Setting the volume per atom of SiC (P-6m2) by biaxial strain in the (0001) plane

This memo tracks a search on SiC (P-6m2). The biaxial strain in the (0001) plane is varied until the volume per atom is 13.553 Å³ within 0.020 Å³. All runs use rev-vdW-DF2 in VASP 6.6.1. The run grid is fixed at -1.5, -1, -0.5 and 0 %. Points between these settings cannot be run.

At 0 %, the first calculation gives 13.800 Å³.

The value so far is too high. Since stretching a crystal usually gives it more volume, the next setting is −0.5 %. It gives 13.672 Å³.

A straight line through the last two runs reaches the target at about −0.96 %. The nearest available setting is −1 %. It gives 13.552 Å³.

The target was 13.553 Å³. This result is within the tolerance, so the search stops.

The table gives every run described above, in order of execution.

```
strain (%)  volume per atom (Å³)
0                         13.800
−0.5                      13.672
−1                        13.552
```